The biaxial strain in the (001) plane at which Ba2SrTi3O9 (Pm) reaches a desired in-plane stress

To find where the in-plane stress of Ba2SrTi3O9 (Pm) comes to -1.7 GPa, within 0.3 GPa, we vary the biaxial strain in the (001) plane and calculate each setting with PET-MAD-S 1.6 in UPET 0.3.1. We can compute the crystal only at -1.6, -0.8, +0.8 and +1.6 %.

We start at +1.6 % and obtain 2.9 GPa. The value so far is too high. Since more stretching needs more tensile stress, the next run moves to +0.8 %, which gives 1.6 GPa. A linear estimate from the last two results points to about -1.23 %. We run the closest setting, -1.6 %, and get -3.5 GPa. Fitting a straight line to the last two runs, we expect the target at about -0.75 %. The run at -0.8 %, the nearest setting, returns -1.7 GPa. The value falls inside the tolerance around the target, which ends the search after four runs.